The task was to find the biaxial strain in the (010) plane at which the volume per atom of CoPt3Si4 (P2_1/m) reached 13.92 Å³, within 0.01 Å³. This was answered with calculations using LDA in SIESTA. Runs were limited to 0, +1, +2 and +3 %, and the answer was sought among these settings only.

At +2 %, the first calculation gave 14.03 Å³. The result was too high, and it is known that stretching a crystal usually gives it more volume. The search therefore moved to 0 %, which gave 13.82 Å³. A straight line through the last two runs reached the target at about +1.0 %. The nearest available setting was +1 %, which gave 13.92 Å³. This met the requirement, and no further runs were made.

The table below lists all runs described above, in the order in which they were made.

| strain (%) | volume per atom (Å³) |
|---|---|
| 2 | 14.03 |
| 0 | 13.82 |
| 1 | 13.92 |